SrSi (Cmcm): thickness of a film with (001) faces required for a target mean nearest-neighbour distance

Calculations with PBE in GPAW 26.7.0 serve to find the thickness of a film with (001) faces at which the mean nearest-neighbour distance of SrSi (Cmcm) equals 2.8294 Å within 0.0020 Å. Calculations are available only at 4.1, 8.1, 12.2 and 16.2 Å.

The first run, at 12.2 Å, gives 2.8340 Å. The value is too high, but one run cannot show the direction. A second run at 4.1 Å gives 2.7703 Å.

The target lies between the results at 4.1 Å and 12.2 Å, so the next run is at 8.1 Å, between them. It gives 2.8289 Å. This is close enough to the target, and three runs suffice.

Each run described above appears in the table below, in the order carried out.

```json
[
  {"thickness (Å)": 12.2, "mean nearest-neighbour distance (Å)": 2.8340},
  {"thickness (Å)": 4.1, "mean nearest-neighbour distance (Å)": 2.7703},
  {"thickness (Å)": 8.1, "mean nearest-neighbour distance (Å)": 2.8289}
]
```